We search among 13 crystals that contain silver for one whose maximum zone-centre phonon frequency without LO shift equals 125.43 cm⁻¹ to within 20.00 cm⁻¹. Each candidate is calculated in turn, using r2SCAN+rVV10 in the unnamed plane-wave code. We already have the mean atomic mass for all candidates, and it is listed below.

| candidate | mean atomic mass (u) |
|---|---|
| ScAg (CsCl type) | 76.41 |
| NaAgSe (P4/nmm) | 69.94 |
| CdAg (CsCl type) | 110.14 |
| K5AgS3 (P-62m) | 44.39 |
| GdAg (CsCl type) | 132.56 |
| LaAg (CsCl type) | 123.39 |
| Ag2ReCl6 (R-3) | 68.29 |
| Cu3AgO2 (R-3m) | 55.08 |
| K5AgSe3 (P-62m) | 60.03 |
| AgAu3O2 (R-3m) | 121.80 |
| TiAg (P4/nmm) | 77.87 |
| K5AgTe3 (P-62m) | 76.24 |
| LiAg (CsCl type) | 57.41 |

For crystals that contain silver, earlier results suggest that the mean atomic mass and the maximum zone-centre phonon frequency without LO shift tend to move in opposite directions: a higher mean atomic mass mostly comes with a lower maximum zone-centre phonon frequency without LO shift. This guides the choice of candidates.

Taking NaAgSe first, we obtain 179.20 cm⁻¹. Being above the target, the result points toward a higher mean atomic mass, so we calculate TiAg (77.87 u) and find 306.83 cm⁻¹. Contrary to the rule of thumb, TiAg takes us further from the target. The mean atomic mass evidently does not decide everything, and we carry on. Since the value lies above the target, we turn to a crystal with a higher mean atomic mass, namely CdAg with 110.14 u, and obtain 136.89 cm⁻¹. With that, the search is over, since this crystal matches the target within the tolerance after three runs.